The aim is to determine at which pressure the volume per atom of TaNbN2 (Pmm2) reaches 10.775 Å³, within 0.010 Å³. This is addressed with calculations at the PBE level in CP2K. Calculations are available only at 0, 1.5, 3 and 6 GPa.

Starting at 0 GPa, the calculation gives 10.877 Å³. The value obtained so far is too high. Since pressure lowers the volume per atom, the next setting is 1.5 GPa, which gives 10.828 Å³.

A linear estimate from the last two runs places the target at about 3.1 GPa. The run is made at 3 GPa, the nearest available setting, and gives 10.780 Å³. This lies within the tolerance, and no further runs are required.